The density of Si5Ge3 (Amm2) depends on the biaxial strain in the (100) plane. Target: 3.442 g/cm³, tolerance 0.010 g/cm³. Each run is a Tersoff calculation in LAMMPS 22 Jul 2025. We can run at -2, -1, 0, +1 and +2 % and at no other setting.

Run 1 at 0 % gives 3.549 g/cm³.

It is known that stretching a crystal usually lowers its density. The value is too high, so +2 % is the next setting. It gives 3.449 g/cm³.

The target was 3.442 g/cm³. This result is within the tolerance, so the search stops.